# Pressure required for a target volume per atom in HgBiO2 (P4mm)

Search over pressure for HgBiO2 (P4mm). Goal: volume per atom 18.09 Å³ ± 0.20 Å³. Each run uses PBE in VASP 6.6.1. Runs are available only at 0, 2, 4 and 8 GPa.

The first run, at 4 GPa, gives 17.32 Å³.

The value is too low. Since pressure lowers the volume per atom, the next setting is 2 GPa, which gives 18.22 Å³. This is within tolerance. The search ends.